### Which of the crystals of three elements has the desired band gap?

We search among 10 crystals of three elements for one whose band gap equals 1.8 eV to within 0.1 eV. Each candidate is calculated in turn, using PBE in CP2K.

Before the search begins, it helps to recall the formation energy of each candidate, which earlier calculations have already provided. These values are given in the following table.

| candidate | formation energy (eV/atom) |
|---|---|
| Ta4Si3Ge (Pmmm) | -0.1893 |
| KNaCl2 (R-3m) | -1.9365 |
| CdPtC2 (P4/nmm) | 0.8857 |
| Li3PSe4 (I-42m) | -0.7518 |
| CrAuSe2 (P-3m1) | -0.2242 |
| TaNbSb2 (Imm2) | 0.0080 |
| SiGe7Sn2 (R3m) | 0.0655 |
| Hf2TiO6 (P-3m1) | -3.2665 |
| HfTiO4 (I4_1md) | -3.2883 |
| BaCd2As2 (P-3m1) | -0.6398 |

For crystals of three elements, earlier results suggest that the formation energy and the band gap tend to move in opposite directions: a higher formation energy mostly comes with a smaller band gap. This guides the choice of candidates. The search begins with CdPtC2, which yields 0.0 eV. That result is too low, so a crystal with a lower formation energy comes next: Li3PSe4, whose formation energy is -0.7518 eV/atom. It gives 1.8 eV. This is within the tolerance around the target of 1.8 eV, so the crystal sought has been found.